At which thickness of a film with (001) faces does ScN (rock salt) have an ionisation energy of 3.61 eV? A deviation of up to 0.01 eV is accepted. The search uses r2SCAN calculations run in VASP. The geometries come from a prior relaxation with PBEsol. No runs can be made at settings other than 4.5, 6.7, 8.9 and 11.2 Å.

A first run at 4.5 Å gives 3.43 eV. Run 1 used the outermost setting. The value was below the target. Settings past this end do not exist. The search therefore continues inward with 6.7 Å. This run gives 3.61 eV. The target of 3.61 eV is met within the tolerance. The search stops here.